Matching a set volume per atom: survey of crystals that contain calcium

This memo sets out a search among 16 crystals that contain calcium for a volume per atom of 13.85 Å³ within 0.70 Å³, calculating one candidate at a time with SevenNet-l3i5 in SevenNet. Each candidate's mean atomic mass is known in advance, as shown here.

| candidate | structure | mean atomic mass (u) |
|---|---|---|
| BaCaNb2O6 | P4mm | 45.9 |
| CaMgF4 | Cmmm | 23.4 |
| Ca2ZnCdS4 | P4/mmm | 48.3 |
| Na3CaYSe4 | P-43m | 57.1 |
| CaIrO3 | Cmcm | 56.1 |
| CaHfAl2O6 | Imm2 | 36.9 |
| SrCaTa2O6 | Imm2 | 58.6 |
| CaSn2O5 | C2/c | 44.7 |
| CaCu2Ge2 | I4/mmm | 62.5 |
| Ca2In2O5 | Pmm2 | 43.3 |
| CaMnPb2 | I4/mmm | 127.4 |
| CaMg2HgO4 | R3m | 44.2 |
| Ca2NbRuO6 | P4/mmm | 37.0 |
| Ca2TiSnO6 | Pmm2 | 34.3 |
| Ca2RuSnO6 | P4/mmm | 39.6 |
| Ca3Ag2 | P4/mbm | 67.2 |

In crystals that contain calcium, earlier calculations show the volume per atom tending to be larger when the mean atomic mass is higher. Candidates are chosen with this in mind.

1. The first candidate is Ca3Ag2, with a volume per atom of 29.47 Å³.
2. Being too high, this points towards a lower mean atomic mass. The candidate CaMgF4, with a mean atomic mass of 23.4 u, gives 13.79 Å³.

This crystal fits the target, and the search stops here.